### Adjusting strain along a shortest lattice vector under uniaxial stress to set the electron affinity of WMoS4 (single layer)

For WMoS4 (single layer), the strain along a shortest lattice vector under uniaxial stress giving an electron affinity of 4.06 eV, within 0.01 eV, was sought. The runs used PBEsol in VASP 6.6.1. Runs were available for -2, -1, 0, +1 and +2 %, and only for these.

At 0 %, the starting point, the result was 4.01 eV.

The value was below the target. With one run only the direction was unknown, so -1 % was tried next, giving 3.97 eV.

Taking a straight line through the previous two runs, the target lay at about +1.3 %. +1 % was the nearest setting available and gave 4.06 eV.

This lay close enough to 4.06 eV, and the search was ended after three runs.